Question: what pressure gives Si7Ge3C4 (R3m) a lattice parameter c of 74.26 Å, within 0.09 Å? Runs at several settings with rev-vdW-DF2 in VASP answer it. Only the following settings can be run: 0, 1.5, 3 and 6 GPa.

A first calculation at 0 GPa gives 75.01 Å. The value so far is too high. Since pressure usually shortens the lattice parameters, the next setting should lie on the side that corrects this, so the next run uses 3 GPa. It gives 74.07 Å. The target lies between the results at 0 GPa and 3 GPa, so the next run is at 1.5 GPa, between them. It gives 74.51 Å. Result: no setting found. Between 1.5 GPa and 3 GPa there is no further setting to try, and the target 74.26 Å lies between their results without either being within the tolerance. Closest: 3 GPa, 74.07 Å. Estimated crossing by a straight line: about 2.4 GPa.